# Setting the minimum direct gap of BaSrHf2O6 (P4/mmm) through the shear strain between [110] and [001]

The task is to find the shear strain between [110] and [001] at which BaSrHf2O6 (P4/mmm) has a minimum direct gap of 5.632 eV, within 0.010 eV. I use HSE06@PBE calculations in GPAW 26.7.0 for it. The structures come from an earlier relaxation with r2SCAN, not with the method used here. Keep in mind that the setup allows 0, +1.2, +2.4 and +3.6 % and nothing else.

Starting at 0 %, I get a value of 5.707 eV. The first run was made at an extreme of the available settings, and the value obtained was too high. Only the settings on one side therefore remain, and +1.2 % is taken next. It gives 5.638 eV. That is within the tolerance, and the search stops here.